Task: find the biaxial strain in the (11-20) plane that gives Sc3GaCu2O8 (R-3m) an in-plane stress of 6.722 GPa, within 0.700 GPa. The answer comes from MACE-MPA-0 calculations done in MACE 0.3.16. The available settings are -3, -1.5, +1.5 and +3 %, and no others can be run.

A first run at -3 % gives -7.205 GPa.

The current result is too low, and more stretching needs more tensile stress. The search therefore continues with -1.5 %, which gives -3.587 GPa.

A straight line through the last two runs reaches the target at about +2.8 %. The nearest available setting is +3 %, which gives 6.794 GPa.

This result is close enough to the target, so no further run is needed.